**Finding the pressure at which Mg (hcp) has the desired maximum zone-centre phonon frequency without LO shift**

At what pressure does the maximum zone-centre phonon frequency without LO shift of Mg (hcp) reach 317.83 cm⁻¹, within 6.00 cm⁻¹? This is determined by calculations with r2SCAN in GPAW. Calculations are possible at 0, 2, 4 and 8 GPa and at no other settings.

The first run, at 0 GPa, gives 265.31 cm⁻¹. The first value, obtained at the extreme setting, falls short of the target. Only one side is left open, and the next run, with 2 GPa, gives 285.74 cm⁻¹.

The last two runs, joined by a straight line, point to about 5.1 GPa. At 4 GPa, the nearest setting available, the result is 303.40 cm⁻¹. The last step did not go far enough. Continuing to 8 GPa gives 333.39 cm⁻¹. Neither 4 GPa nor 8 GPa gives a result within the tolerance, although the target of 317.83 cm⁻¹ lies between them and no setting exists between the two. Of these, 4 GPa is closer, with 303.40 cm⁻¹. By a straight line between the two results, the target would be reached at about 5.9 GPa.